**Screening crystals of space group C2 for a wanted band gap**

Question: which of 9 crystals of space group C2 has a band gap of 3.460 eV, within 0.200 eV? The band gap is calculated for one candidate at a time, with RPBE in VASP. Relaxation of the structures was done separately, with PBE, before the runs listed here.

Already available for all candidates is the mean atomic mass:

| candidate | mean atomic mass (u) |
|---|---|
| Si3SnO8 | 27.6 |
| CdHg2Te3 | 149.4 |
| SiGeO4 | 27.5 |
| Ga2Cu2Se3S | 66.9 |
| TiSi3O8 | 21.7 |
| ZnHg2Te3 | 141.6 |
| Al2Cu2Se3S | 56.3 |
| TiTaSi3Ge | 64.3 |
| In2Cu2Se3S | 78.2 |

For crystals of space group C2, earlier results link a higher mean atomic mass with a smaller band gap in most cases. Candidates are picked with this in mind.

1. Beginning with SiGeO4 gives 4.729 eV.
2. Since the value is too high, a crystal with a higher mean atomic mass is chosen next. This is Al2Cu2Se3S, with 56.3 u, and it gives 1.131 eV.
3. The last two results, joined by a straight line, point to a mean atomic mass of about 37.7 u. Taking Si3SnO8, at 27.6 u, gives 3.585 eV.

This is the crystal that was looked for, so the search stops here.